A crystal with a shear modulus of 35 GPa, within 2 GPa, was searched for among 13 crystals that contain calcium. To this end, the shear modulus was computed with MACE 0.3.16, using MACE-MPA-0, for one candidate at a time.

Earlier calculations provide the volume per atom for every candidate. These values are given below.

```
candidate            volume per atom (Å³)
Ca3Cu8 (Im-3m)                     17.316
Ca3CdC4O12 (P-1)                   12.754
SrCaZnN2 (Cmcm)                    17.915
CaSnSO2 (P4/mmm)                   17.094
CaMg5W2O12 (P-1)                   11.391
Ca3BiN (Pm-3m)                     23.833
CaNbNO2 (P4mm)                     13.869
BaCaPd4As4 (I4/mmm)                20.747
CaMgPt6O8 (Pm-3)                   12.263
CaCeZr2O7 (Imma)                   13.878
CaSeO4 (Cmcm)                      14.732
BaCa2Sb2 (Cmc2_1)                  36.538
CaPbSb4O12 (P-31m)                 14.562
```

Candidates were selected with the help of earlier results for crystals that contain calcium, which show that a larger volume per atom mostly coincides with a lower shear modulus. The first candidate was Ca3CdC4O12, for which a shear modulus of 30 GPa was obtained. Since the value fell short of the target, CaMg5W2O12, with a smaller volume per atom of 11.391 Å³, was calculated next, yielding 68 GPa. As the value was too high, CaMgPt6O8 was taken next because of its larger volume per atom of 12.263 Å³. A value of 35 GPa was obtained. This crystal matches the target of 35 GPa within the tolerance and was accordingly taken as the result of the search.